Adjustment of biaxial strain in the (001) plane to obtain a given mean nearest-neighbour distance in CuInS2 (I-42d)

At which biaxial strain in the (001) plane does the mean nearest-neighbour distance of CuInS2 (I-42d) come to 2.392 Å, within a tolerance of 0.001 Å? This is established through calculations with HSE06 using the unnamed plane-wave code. Calculations can be performed only at the following settings: 0, +1, +2 and +3 %.

The search begins at 0 %, where the result is 2.378 Å.

It is known that stretching a crystal usually moves its atoms apart. As the value at this stage is too low, the search proceeds to +2 %, which gives 2.392 Å. With this result the target of 2.392 Å is met within the tolerance, and the search is complete.